The aim is to find the strain along [110] under uniaxial stress at which the transverse strain of CaCu2O2 (I4_1/amd) equals -0.44 % to within 0.04 %. Calculations were performed with r2SCAN in VASP 6.6.1. The computed settings are restricted to -1.6, -0.8, +0.8 and +1.6 %.

At -0.8 %, the first calculation yields 0.22 %. The result is too high. The side of the next step is fixed by the fact that a crystal that is stretched in one direction usually shrinks across it, and the run at +0.8 % gave -0.22 %. A straight line through the last two runs reaches the target at about +1.60 %. The nearest available setting is +1.6 %, which gives -0.44 %. The result agrees with the target of -0.44 % within the tolerance, so no further runs were made.